The task is to find the share of Ge replaced by Si at which the mean nearest-neighbour distance of VMoGe4 (Cmme) reaches 2.5486 Å, to within 0.0050 Å. Calculations with PBEsol in the unnamed code are used to answer it. Only the settings 0, 25, 50, 87.5 and 100 % are available for calculation.

The first run, at 87.5 %, gives 2.5641 Å. This is too high, and a single run does not show which way to go, so a second run was made at 50 %. It gives 2.5908 Å. Wrong direction: the next run was therefore at 100 %, on the opposite side, and gives 2.5488 Å. That is close enough to the target, and the search stops at this point.